**A crystal with the wanted band gap, picked from crystals of space group Pm that contain nitrogen**

We want a crystal with a band gap of 2.64 eV, within 0.10 eV, from a list of 10 crystals of space group Pm that contain nitrogen. Method: r2SCAN, program: VASP 6.6.1, one candidate per run. Before these calculations, all structures had been relaxed with PBEsol.

The mean atomic mass of each candidate is already known:

```
candidate   mean atomic mass (u)
Al2GaBN4                    23.8
Si2Ge3SnN8                  36.1
Zr3TiN2                     58.3
Hf3Ti2CrN6                  63.9
TaNbCN                      75.0
Ga2InBN4                    40.1
Sc2GaN3                     33.6
Hf3Ti2MoN6                  67.6
Hf3Ti2WN6                   74.9
SiGeSnN4                    39.4
```

In earlier results for crystals of space group Pm that contain nitrogen, those with a higher mean atomic mass mostly showed a smaller band gap. So we lean on the mean atomic mass when choosing.

The first run is Ga2InBN4, giving 1.67 eV. Too low, so we chose Al2GaBN4, with a lower mean atomic mass of 23.8 u. It gives 4.21 eV. From a straight line through the last two results, we'd want a mean atomic mass near 33.9 u. Sc2GaN3 comes nearest (33.6 u) and gives 2.91 eV. Linear estimate: a mean atomic mass of about 35.6 u. The nearest remaining candidate is Si2Ge3SnN8 at 36.1 u, which gives 2.69 eV. That matches 2.64 eV within the tolerance, so this is our crystal.